Aim: among 10 crystals of space group F-43m that contain lead, find one with a mean nearest-neighbour distance of 3.208 Å, within 0.050 Å. Candidates are calculated one by one with PET-OMAD-S in UPET. The table lists the mean atomic mass of each candidate, which is already known.

```
candidate,mean atomic mass (u)
Si7PbC8,31.2
BaTiSnPbO6,60.7
SiGe2Pb,95.1
Na2InPb,92.0
BaZrSnPbO6,65.0
Na2LiPb,65.0
NaInPtPb,135.0
Na2CdPb,91.4
Si5PbN8,32.8
Li2AgPb,82.2
```

In earlier results for crystals of space group F-43m that contain lead, the mean nearest-neighbour distance was mostly larger where the mean atomic mass was higher. This rule, limited to crystals of space group F-43m that contain lead, informs the selection.

Li2AgPb is calculated first and gives 2.873 Å.

The result falls short. Choosing a higher mean atomic mass leads to Na2InPb (92.0 u), which gives 3.280 Å.

A straight line through the two latest results meets the target at a mean atomic mass of about 90.3 u. Na2CdPb (91.4 u) is the nearest still untried, and it gives 3.181 Å.

The crystal matches the target of 3.208 Å, so no further crystals need checking.